### Setting the maximum zone-centre phonon frequency without LO shift of Y2C3N6 (C2/m) by varying the biaxial strain in the (001) plane

We search for the biaxial strain in the (001) plane that sets the maximum zone-centre phonon frequency without LO shift of Y2C3N6 (C2/m) to 2103.2 cm⁻¹ within 2.0 cm⁻¹. Each run uses PBEsol in the unnamed code. Calculations are available only at -4.5, -3, -1.5 and 0 %.

The first run, at 0 %, gives 2081.5 cm⁻¹. At the edge of the available range, the first setting gives a value below the target. The search is thus restricted to one side. Setting −3 % is tried next and yields 2101.9 cm⁻¹. This agrees with the target within the tolerance, and the search ends.